A value of the thickness of a film with (001) faces is sought for which IrW (Pmma) has a density of states near the Fermi level of 0.850 states/eV per atom, within 0.010 states/eV per atom. The density of states near the Fermi level is calculated with optB86b-vdW using VASP. The crystal structures were relaxed beforehand with PBE. Only the settings 4.9, 9.7, 14.6 and 19.4 Å can be used for runs.

At 14.6 Å, a value of 0.806 states/eV per atom is obtained. This is too low. Since one run does not show which direction to take, a second run is made at 19.4 Å, giving 0.765 states/eV per atom.

The direction was wrong, and the setting is therefore moved to the other side, to 9.7 Å. This gives 0.854 states/eV per atom. The tolerance is met, and no further runs are needed. In all, three runs were made.